# Solving for strain along [010] under uniaxial stress: the mean nearest-neighbour distance of ZrSe3 (P2_1/m)

At which strain along [010] under uniaxial stress does the mean nearest-neighbour distance of ZrSe3 (P2_1/m) reach 2.5369 Å, within 0.0004 Å? r2SCAN+D3(BJ) calculations in VASP 6.6.1 answer this. Runs are possible at -1, 0, +1 and +2 %, and at no other setting.

We start at 0 % and obtain 2.5391 Å. The current result is too high. We use the fact that stretching a crystal usually moves its atoms apart and choose -1 % as the next setting. This run gives 2.5366 Å. That is close enough to the target 2.5369 Å, and the search ends. It takes two runs in total.